Problem: find the thickness of a film with (110) faces for which the band gap of AlN (zinc blende) is 2.9 eV, within 0.1 eV. Method: calculations with HSE06@PBE, carried out in GPAW. The crystal structures were relaxed beforehand with LDA. Keep in mind that the crystal can be computed at 4.6, 9.2, 13.8 and 18.5 Å only.

At 13.8 Å, the first calculation gives 4.1 eV.
The first result exceeds the target. A second point is needed to see the direction, so we calculate at 18.5 Å and get 4.2 eV.
That step was in the wrong direction. On the other side, at 4.6 Å, the result is 2.9 eV.
Since this value lies within the tolerance, no further run is needed.

To close, the runs are gathered in one table, kept in the order in which they were made.

```json
[
  {"thickness (Å)": 13.8, "band gap (eV)": 4.1},
  {"thickness (Å)": 18.5, "band gap (eV)": 4.2},
  {"thickness (Å)": 4.6, "band gap (eV)": 2.9}
]
```